The goal is an effective hole mass of 2.09 mₑ, within 0.07 mₑ. The candidates are 13 crystals that contain carbon. We compute them one by one using GLLB-SC in GPAW 26.7.0. The structures were relaxed beforehand. That was done with PBEsol. First, the known values. Earlier calculations give each candidate's band gap, as listed here.

```
candidate         band gap (eV)
TiSi2C3 (P6_3mc)          2.041
SiC3 (Imm2)               1.052
HfSiC2 (R3m)              2.387
NaCNO (R3m)               8.231
MgAl2C2 (P-3m1)           3.150
Si5SnC6 (Pm)              1.874
LiCNO (R3m)               8.030
Si5PbC6 (Cm)              1.517
CO2 (C2/c)               10.810
SiSnC2 (R3m)              1.889
ZnSiCS (R3m)              2.001
Si5SnC6 (Cm)              1.876
HfSiC2 (Cm)               1.762
```

Among crystals that contain carbon, earlier results link the two properties. A larger band gap mostly comes with a larger effective hole mass. That guides the next choice.

The first candidate is HfSiC2 (R3m). Its effective hole mass comes out at 1.22 mₑ. Too low. We move to LiCNO, whose band gap is larger at 8.030 eV. That gives 1.86 mₑ. Fit a line through the two latest results. It suggests a band gap of roughly 10.058 eV. Among the rest, CO2 is closest with 10.810 eV. That gives 2.08 mₑ. That result falls inside the tolerance. The search ends here with this crystal, after three runs.